Target: a volume per atom of 29.2 Å³ for HgCdTe2 (P3m1), within 0.3 Å³. Setting varied: share of Te replaced by Se. Method: Stillinger-Weber in LAMMPS. Values are available at 0, 12.5, 50, 75 and 100 %. Other settings have no entries.

The first run, at 0 %, gives 33.8 Å³. The first run used a setting at one end of the range. Its result was too high. Only settings on one side are left. The next run uses 12.5 % and gives 33.0 Å³. A linear estimate from the last two runs gives about 72 %. We run at the nearest setting, 75 %, and get 29.3 Å³. That is within the tolerance. In total the search took three runs.